Searching crystals of space group Ccce for a wanted lattice parameter a

Which of these 11 crystals of space group Ccce has a lattice parameter a of 6.3535 Å, within 0.0500 Å? I answered this with PET-OMAD-S calculations in UPET 0.3.1, one candidate after another. Each candidate is listed with its mean atomic mass, known beforehand.

<table>
<tr><th>candidate</th><th>mean atomic mass (u)</th></tr>
<tr><td>Al4Pt</td><td>60.60</td></tr>
<tr><td>IrSn4</td><td>133.41</td></tr>
<tr><td>PtPb4</td><td>204.78</td></tr>
<tr><td>La2WO6</td><td>61.96</td></tr>
<tr><td>Y2WO6</td><td>50.85</td></tr>
<tr><td>AuBi4</td><td>206.58</td></tr>
<tr><td>ZnAl4</td><td>34.66</td></tr>
<tr><td>PdSn4</td><td>116.25</td></tr>
<tr><td>PdPb4</td><td>187.04</td></tr>
<tr><td>AgSn4</td><td>116.54</td></tr>
<tr><td>PtSi4</td><td>61.48</td></tr>
</table>

The choice is guided by earlier results for crystals of space group Ccce, where a higher mean atomic mass has mostly come with a larger lattice parameter a. The first candidate is PtSi4, and its lattice parameter a comes out as 5.5521 Å. To bring the value up I go to a higher mean atomic mass: IrSn4 at 133.41 u gives 6.3194 Å. This is the crystal I was looking for.